Problem: at which biaxial strain in the (001) plane does the minimum direct gap of GeSnO2 (P4/nmm) reach 1.85 eV, within 0.01 eV? We answer this with LDA (VWN) calculations in FLEUR MaX-R8.1. The crystal structures used here had previously been relaxed with rev-vdW-DF2. Calculations are available only at the following settings: -1.5, -0.75, 0, +0.75 and +1.5 %.

The first run, at +0.75 %, gives 1.88 eV. One run cannot show whether to increase or decrease the setting, and the value is too high. At 0 % we obtain 1.92 eV. Drawing a straight line through the last two points gives an estimate of about +1.31 %. We run the nearest setting, +1.5 %, and get 1.85 eV. Since this result is within the tolerance of the target, no further run is needed.